Take CdO (single layer). Which biaxial strain in its plane gives it a maximum zone-centre vibration frequency of 432.93 cm⁻¹, to within 6.00 cm⁻¹? We'll find out by running LDA in GPAW 26.7.0. Runs are possible at -2.4, -1.2, +1.2 and +2.4 %. That's the full list.

We start at -1.2 %. That gives 525.49 cm⁻¹.

We're above the target. Which way to move? One run can't say. So we try +2.4 %, and get 429.55 cm⁻¹.

That is within the tolerance. We stop here.

For exactly 432.93 cm⁻¹, interpolation between the runs gives about +2.27 %.